This search looks for the strain along [0001] under uniaxial stress at which the density of TaNb2C3 (P-3m1) equals 9.730 g/cm³, to within 0.009 g/cm³. All runs are done with PBE in VASP 6.6.1. Runs can only be done at 0, +1.2, +2.4 and +3.6 %.

The first run, at 0 %, gives 9.907 g/cm³. The current result is too high, and stretching a crystal usually lowers its density. The search therefore continues with +1.2 %, which gives 9.849 g/cm³. A straight line through the last two runs reaches the target at about +3.7 %. The nearest available setting is +3.6 %, which gives 9.733 g/cm³. This is within the tolerance. The search is complete.

For reference, the runs described so far are listed below in their original order.

```
strain (%)  density (g/cm³)
0                     9.907
1.2                   9.849
3.6                   9.733
```